Task: determine the pressure for which the lattice parameter c of HfTiPb2O6 (P4/mmm) equals 7.973 Å to within 0.005 Å, using PBEsol calculations in GPAW. The runs are restricted to 0, 2, 4 and 8 GPa, and no other settings are available.

At 0 GPa the result is 7.999 Å.

At present the value is too high. It is known that pressure usually shortens the lattice parameters, so the search moves to 2 GPa. This gives 7.972 Å.

That is close enough to the target, so we stop here.

Interpolation between the runs puts the exact value of 7.973 Å at about 1.93 GPa.